Task: find the biaxial strain in the (0001) plane that gave ScAuGe (P6_3mc) a mean nearest-neighbour distance of 2.6069 Å, to within 0.0040 Å. The calculations were done with PBEsol in the unnamed code. Only -4.5, -3, -1.5 and 0 % were open to calculation, so the answer had to be chosen from among these values.

A first run was made at 0 %. It gave 2.6592 Å.

At this stage the value was too high. It is known that stretching a crystal usually moves its atoms apart. The search therefore continued with -3 %, and the result was 2.6051 Å.

This was within the tolerance of the target, and the search ended after two runs.

Had we wanted exactly 2.6069 Å, interpolation between the runs suggested a setting of about -2.90 %.